### The minimum direct gap of crystals that contain sulfur: a screening

The task: among 8 crystals that contain sulfur, find a crystal with a minimum direct gap of 4.44 eV, within 0.10 eV. VASP with r2SCAN0 calculates one candidate after another. We use crystal structures that r2SCAN relaxed beforehand.

For every candidate, we already know the mean atomic mass, listed here:

```
candidate,mean atomic mass (u)
CdS (zinc blende),72.2
Cd5PbSe3S3 (Cm),91.9
GaS (Pnnm),50.9
HgS (zinc blende),116.3
Hg5PbSe3S3 (Cm),128.6
ZnS (zinc blende),48.7
LaNbS4 (I4_1/a),60.0
Hg5TeS4 (I-4m2),125.9
```

To choose among the candidates, the search uses what earlier results show for crystals that contain sulfur, namely that a higher mean atomic mass mostly comes with a smaller minimum direct gap.

We begin with GaS and obtain 3.69 eV. The value falls short, so the search moves to a lower mean atomic mass. ZnS, at 48.7 u, returns 4.46 eV. That matches the target of 4.44 eV, and the search stops after two runs.